Using SIESTA and optB88-vdW, a series of runs was performed on BaPbF6 (R-3m) to locate the biaxial strain in the (0001) plane at which its mean nearest-neighbour distance equals 2.1998 Å within 0.0007 Å. Runs can be carried out at -0.8, 0, +0.8 and +1.6 % and at no other settings.

Starting at +0.8 %, the calculation returns 2.2088 Å. The result up to this point is too high. Given that stretching a crystal usually moves its atoms apart, the setting 0 % is taken next, and it gives 2.2041 Å. From a linear estimate based on the last two runs, about -0.73 % is expected to give the target. The calculation is therefore run at -0.8 % and returns 2.1995 Å. This result is close enough to the target, within the stated tolerance, and the search ends at this point.

All of the runs discussed so far are collected in the table below, in chronological order.

```
strain (%)  mean nearest-neighbour distance (Å)
0.8                                      2.2088
0                                        2.2041
-0.8                                     2.1995
```